# Finding the biaxial strain in the (0001) plane that gives CsLi3S2 (P-3m1) a chosen mean nearest-neighbour distance

For CsLi3S2 (P-3m1), we look for the biaxial strain in the (0001) plane at which the mean nearest-neighbour distance equals 2.5007 Å within 0.0006 Å. Each run uses r2SCAN in GPAW. Our calculations admit no settings other than -2, -1, 0 and +1 %.

A first calculation at +1 % returns 2.5092 Å. So far the value is too high. Given that stretching a crystal usually moves its atoms apart, the search turns to -1 %, where the calculation yields 2.5006 Å. With this value inside the tolerance, the search stops. It takes two runs in all. To reach exactly 2.5007 Å, interpolation between the runs suggests about -0.98 %.